Target: a strain normal to the plane of 1.3 % for Cu2H2SO (Pm), within 0.3 %. Calculations with PBE in VASP search over biaxial strain in the (001) plane. Only the settings -1.6, -0.8, +0.8 and +1.6 % are available for runs.

The search starts at +0.8 % and gets −1.3 %.
So far the result is too low, and a crystal that is stretched in a plane usually gets thinner across it. The search therefore moves to −0.8 %: 1.3 %.
That is close enough to 1.3 %, within tolerance, so no further run is made.